For MnNi3Pt3Ru (P4mm), the biaxial strain in the (001) plane that gives a volume per atom of 13.76 Å³, within 0.02 Å³, is sought with PBE calculations in VASP. Only the settings 0, +1, +2 and +3 % are available for runs.

Run one: 0 %, with 13.51 Å³. The value so far is too low. Since stretching a crystal usually gives it more volume, the next run uses +2 %, which gives 13.71 Å³. Not far enough yet. Continuing to +3 % gives 13.79 Å³. No available setting hits 13.76 Å³. The results for the neighbours +2 % and +3 % bracket it without either falling within tolerance. The best is +3 % at 13.79 Å³. Linear interpolation estimates about +2.6 %.

All runs, in the order made:

<table>
<tr><th>strain (%)</th><th>volume per atom (Å³)</th></tr>
<tr><td>0</td><td>13.51</td></tr>
<tr><td>2</td><td>13.71</td></tr>
<tr><td>3</td><td>13.79</td></tr>
</table>